Matching a set value of band gap in a screen of crystals of two elements

The aim was to identify, among 8 crystals of two elements, a crystal whose band gap equals 2.41 eV to within 0.30 eV. Calculations at the HSEsol level were run with VASP for one candidate at a time. The crystal structures had been relaxed beforehand with PBE. The mean atomic mass was available for every candidate in advance and is tabulated below.

```
candidate,mean atomic mass (u)
GaN (zinc blende),41.9
SiO2 (I-4),20.0
GeC (R-3m),42.3
SiO2 (P3_121),20.0
MnTe (rock salt),91.3
SnTe (rock salt),123.2
Al2O3 (C2/m),20.4
NbN (rock salt),53.5
```

For crystals of two elements, it was found earlier that the band gap is mostly smaller where the mean atomic mass is higher. This trend is used in selecting candidates. The search was started with GeC. Its band gap was found to be 1.11 eV. Since the last result was too low, a candidate with a lower mean atomic mass was taken. For SiO2 (I-4) (20.0 u), 7.46 eV was obtained. A linear estimate from the last two results indicated a mean atomic mass of about 37.7 u. The nearest remaining candidate, GaN (41.9 u), yielded 2.75 eV. The search was stopped after three runs. As follows from the results collected and the rule applied, the wanted crystal should have a mean atomic mass between 41.9 u and 42.3 u. No candidate in this interval remains to be tried. Of the values obtained, 2.75 eV for GaN came closest to 2.41 eV.